Here we search for the thickness of a film with (100) faces that gives ZnSiN2 (Pna2_1) a surface energy of 1.792 J/m², to within 0.010 J/m². The calculations are done with PBE, using VASP. Before we look for an answer, keep in mind that calculations can only be run at a fixed set of settings, namely 5.3, 7.9, 10.6 and 13.2 Å.

To start, we run the calculation at 10.6 Å. It gives 1.831 J/m². This is too high. From one run alone we cannot tell which way to move, so a second run is made at 13.2 Å. It gives 1.837 J/m². The result moved away from the target, so we reverse the direction and run at 7.9 Å. It gives 1.797 J/m². That result lies within the tolerance, and we can stop here. The search took three runs.